We calculate the ionisation energy of 10 films that contain silicon one by one with RPBE in VASP 6.6.1 until one reaches 8.2 eV within 0.1 eV. The crystal structures come from an earlier relaxation with PBEsol.

The table below collects the band gap of every candidate from earlier calculations.

```json
[
  {"candidate": "SiC(10-10)", "crystal structure": "P6_3mc", "film": "10.7 Å, H-capped", "band gap (eV)": 2.591},
  {"candidate": "SiGeO4(001)", "crystal structure": "P2_1", "film": "7.0 Å", "band gap (eV)": 2.852},
  {"candidate": "SiGeSn(100)", "crystal structure": "Ima2", "film": "8.2 Å, H-capped", "band gap (eV)": 1.002},
  {"candidate": "Si3N4(0001)", "crystal structure": "P6_3/m", "film": "5.8 Å", "band gap (eV)": 2.319},
  {"candidate": "ZnSiAs2(110)", "crystal structure": "I-42d", "film": "7.9 Å", "band gap (eV)": 0.581},
  {"candidate": "SiGeSn2(11-20)", "crystal structure": "R3m", "film": "8.6 Å, H-capped", "band gap (eV)": 1.015},
  {"candidate": "SiGe(010)", "crystal structure": "Imm2", "film": "12.9 Å, H-capped", "band gap (eV)": 0.557},
  {"candidate": "Ca4SiGe(101)", "crystal structure": "P4/mmm", "film": "16.4 Å", "band gap (eV)": 0.623},
  {"candidate": "SiO2(0001)", "crystal structure": "P3_221", "film": "9.1 Å", "band gap (eV)": 3.856},
  {"candidate": "Si3Ge(11-20)", "crystal structure": "R3m", "film": "5.8 Å, H-capped", "band gap (eV)": 1.540}
]
```

Earlier results establish a rule that holds for films that contain silicon: the band gap and the ionisation energy mostly rise together. This rule steers the search.

The search starts at SiGeSn2(11-20), whose ionisation energy is 4.5 eV. The value falls short of the target, so we move to SiO2(0001), whose band gap of 3.856 eV is larger. It gives 8.3 eV. The value lies within the tolerance, so this is the crystal in question and no further candidates need checking.